## A search among crystals of two elements for a chosen effective hole mass

Which of 10 crystals of two elements has an effective hole mass of 0.56 mₑ, within 0.10 mₑ? To find out, the effective hole mass is calculated with PBEsol in GPAW for one candidate at a time.

For each candidate, the minimum direct gap is already known from earlier calculations, and we list it below.

| candidate | structure | minimum direct gap (eV) |
|---|---|---|
| Si11Ge | Pmm2 | 0.5 |
| AgBr | rock salt | 2.6 |
| Y2O3 | P-3m1 | 4.6 |
| NaSi | C2/c | 1.2 |
| WO3 | P6/mmm | 1.3 |
| V2O5 | C2/c | 1.4 |
| In2Te5 | I4/m | 0.8 |
| Ta2O5 | C2/c | 3.3 |
| Nb2O5 | C2/c | 2.7 |
| BiS2 | C2/m | 1.2 |

For crystals of two elements, earlier results indicate that the effective hole mass is mostly larger where the minimum direct gap is larger. The choice of candidates follows this trend. The first candidate is In2Te5. Its effective hole mass is 0.29 mₑ. Since the value is too low, we choose NaSi, which has a larger minimum direct gap of 1.2 eV. The calculation yields 0.61 mₑ. With this value inside the tolerance, the search is complete after two runs, and this crystal is the one sought.